At which share of Al replaced by B the mean nearest-neighbour distance of AlGaAsN (P3m1) comes to 1.82 Å, within 0.01 Å, is settled here by calculations with PET-OMat-S in UPET 0.3.1. Within this work, runs are possible at 0, 25, 50, 75 and 100 % and at no other settings.

The first run, at 0 %, gives 2.08 Å. A value that is too high at an end of the range leaves just one direction to go. So the search moves to 50 %. This run gives 1.91 Å.

Linear estimation from the last two runs gives about 76 %. Of the available settings, 75 % lies nearest, and it yields 1.86 Å. Drawing a straight line through the last two results puts the target at about 95 %, so the next run is at 100 %, the nearest setting available. It gives 1.82 Å. Since this result is close enough to the target of 1.82 Å, the search ends.